At which biaxial strain in the (001) plane does the minimum direct gap of NbSbO4 (Pna2_1) come to 2.78 eV, within 0.01 eV? We answer this with PBEsol runs in ABINIT. The only settings we can calculate are -1, -0.5, 0, +0.5 and +1 %.

At 0 % the calculation returns 2.70 eV. That is too low, and one run does not show which way to go. A second run at −1 % gives 2.62 eV. From the last two runs a straight line gives roughly +1.00 %. We take +1 % as the nearest setting. Result: 2.77 eV. The result falls within the tolerance, and the search ends.